For MgS (wurtzite), the ionisation energy should reach 6.816 eV, give or take 0.020 eV. The setting varied is the thickness of a film with (11-20) faces, and each run uses TASK in VASP 6.6.1. The structures used here come from an earlier relaxation with HSE06. Runs are available only at the following settings: 6, 10.1, 14.1 and 18.1 Å.

A first run at 18.1 Å yields 6.900 eV.

A first run at the edge of the range gave too high a value. There is nothing further out to try, so the search moves inward to 10.1 Å, which yields 6.807 eV.

That is within the tolerance of the target, so the search ends after two runs in total.